### Candidate selection for a required density among crystals of two elements

We require a crystal, from 15 crystals of two elements, whose density is 5.392 g/cm³ (tolerance 0.300 g/cm³). Each candidate is calculated in turn with UPET 0.3.1 at the PET-MAD-S 1.6 level. Known values of mean atomic mass for the candidates are as follows.

| candidate | structure | mean atomic mass (u) |
|---|---|---|
| TiOs | CsCl type | 119.05 |
| NbP2 | C2/m | 51.62 |
| Ba3Sn2 | P4_32_12 | 129.88 |
| Ta2O5 | C2/c | 63.13 |
| AuSn | Pnma | 157.84 |
| Ta2Co | I4/mcm | 140.28 |
| YPt | Pnma | 141.99 |
| HfNb | Cm | 135.70 |
| TaCu5 | P6_322 | 83.11 |
| GeSn | rock salt | 95.67 |
| LaBi | rock salt | 173.94 |
| MoO3 | ReO3 type | 35.99 |
| ZnSe2 | Pa-3 | 74.44 |
| In2O3 | P-3m1 | 55.53 |
| HfC | NiAs type | 95.25 |

Among crystals of two elements, a higher mean atomic mass has generally gone with a higher density in earlier results, and the search is steered accordingly. Starting with AuSn, the density comes out at 11.776 g/cm³. Since the value is too high, the search moves to a lower mean atomic mass and takes ZnSe2 (74.44 u), which yields 5.934 g/cm³. The last two results, joined by a straight line, point to a mean atomic mass of about 66.70 u. Ta2O5, with 63.13 u, is the closest remaining candidate and gives 8.781 g/cm³. Ta2O5 departs from the rule of thumb, its result lying further from the target, so the mean atomic mass alone is an imperfect guide. Since the value is too high, the search moves to a lower mean atomic mass and takes MoO3 (35.99 u), which yields 4.386 g/cm³. From the last two results, a linear estimate puts the target at a mean atomic mass of roughly 42.20 u. Among those left, NbP2 is nearest with 51.62 u. It yielded 5.321 g/cm³. That matches the target of 5.392 g/cm³, so this is the crystal being looked for.